A surface energy of 0.29 J/m², to within 0.03 J/m², is sought among 12 films that contain sulfur. Each candidate in turn is calculated with PBEsol in Quantum ESPRESSO.

Earlier calculations provide the mean nearest-neighbour distance of every candidate, as listed in the following table.

```
candidate	crystal structure	film	mean nearest-neighbour distance (Å)
Ge5Te2Se2S(11-20)	R3m	8.0 Å	2.5975
CuAgS(010)	Pnma	4.0 Å	2.2199
BaFe2S2O(100)	Pmmn	5.8 Å	2.0806
Cd5Te4S(11-20)	R3m	9.0 Å	2.6867
Zn2Cd3Se2S3(11-20)	R3m	6.1 Å	2.3790
Zr2CS(11-20)	P6_3/mmc	8.5 Å	2.3166
Ti2SO(010)	Imm2	12.2 Å	2.0986
GaBSO2(010)	Ima2	9.0 Å	1.6505
MnHgSeS(11-20)	P3m1	8.3 Å	2.3994
InCd2CuS4(100)	I-42m	5.6 Å	2.3692
NiS(11-20)	R3m	4.7 Å	2.1867
Cu2S(001)	P4_32_12	7.8 Å	2.2014
```

For films that contain sulfur, previous results indicate that the mean nearest-neighbour distance and the surface energy tend to move in opposite directions, a larger mean nearest-neighbour distance mostly accompanying a lower surface energy. The next candidate is chosen with this in mind.

For NiS(11-20), the first candidate, the surface energy comes out at 0.88 J/m². Since the result exceeds the target, MnHgSeS(11-20) is chosen next for its larger mean nearest-neighbour distance of 2.3994 Å. Its value is 0.30 J/m². This is the crystal sought, as its value is close enough to 0.29 J/m².